### Pressure as a control parameter for the density of ZrTeH2O6 (R-3)

The question addressed here is at which pressure the density of ZrTeH2O6 (R-3) reaches 5.935 g/cm³, within 0.020 g/cm³. It is answered by PET-MAD-S 1.6 calculations in UPET. Runs can be performed at 0, 4, 8 and 16 GPa and at no other settings.

The initial run is made at 0 GPa and yields 5.732 g/cm³. The current value is too low. It is known that pressure raises the density. The search therefore moves to 4 GPa, which yields 5.838 g/cm³. A linear estimate from the last two runs gives about 7.7 GPa. Since 8 GPa is the nearest available setting, it is used next, yielding 5.938 g/cm³. This value meets the target of 5.935 g/cm³ within the tolerance, and no further run is needed.